### Searching crystals of space group Pnma for a crystal with a chosen minimum direct gap

Calculations with GLLB-SC in GPAW, one candidate at a time, are used to find which of 8 crystals of space group Pnma has a minimum direct gap of 4.76 eV, allowing 0.20 eV. The crystal structures used here had previously been brought to equilibrium with r2SCAN.

Each candidate comes with a known mean atomic mass, collected in the table below.

| candidate | mean atomic mass (u) |
|---|---|
| CsI3 | 128.4 |
| MgH2 | 8.8 |
| As2Se3 | 77.4 |
| NaTaO3 | 50.4 |
| CuSbSe2 | 85.8 |
| CdSnO3 | 55.8 |
| HfO2 | 70.2 |
| Mg2SiO4 | 20.1 |

Among crystals of space group Pnma, the mean atomic mass and the minimum direct gap tend to move in opposite directions in earlier results, so a higher mean atomic mass points to a smaller minimum direct gap. This helps decide where to look.

To start with, CsI3 is calculated and gives 3.27 eV. Being too low, the result points towards a lower mean atomic mass, so CuSbSe2 is tried next. Its mean atomic mass is 85.8 u, and it yields 1.47 eV. The result for CuSbSe2 moved away from the target, against the rule of thumb, so the mean atomic mass is evidently not all that counts. The search goes on. Since the value is below the target, the search moves to a crystal with a lower mean atomic mass, namely NaTaO3 (50.4 u), which gives 4.65 eV. With that, the target of 4.76 eV is met within the tolerance, and the search has found its crystal after three runs.